# Selecting a crystal from crystals that contain cobalt by its formation energy

The formation energy of 10 crystals that contain cobalt is to be calculated with PBE in the unnamed plane-wave code, one candidate at a time, until one meets -0.61 eV/atom within 0.03 eV/atom.

Earlier calculations provide the mean nearest-neighbour distance for every candidate, as summarised below.

```
candidate	structure	mean nearest-neighbour distance (Å)
CaCo2O4	Pmmn	1.969
Co3PtSi2Ge2	Amm2	2.403
CoPdRuSi6	P3m1	2.367
V3Co2NiSi3	P3m1	2.336
CoIrSiGe	P2_1	2.390
CoSi	P2_13	2.316
Co2PtRuSi8	Pmm2	2.344
Co3NiO6	R3	1.900
Co2PdPtSiGe3	Pm	2.381
Co2Pd2SiGe	Pm	2.354
```

Earlier results for crystals that contain cobalt show that those with a larger mean nearest-neighbour distance mostly have a higher formation energy, and this guided the choice of candidates.

The first calculation, for CaCo2O4, yields -1.65 eV/atom. Since the result lies below the target, we turn to a crystal with a larger mean nearest-neighbour distance, namely Co3PtSi2Ge2 (2.403 Å), which yields -0.26 eV/atom. Following a linear estimate of about 2.294 Å for the mean nearest-neighbour distance, we choose CoSi, the closest remaining candidate at 2.316 Å, and obtain -0.60 eV/atom. The search thus ends with this crystal as the one that was sought.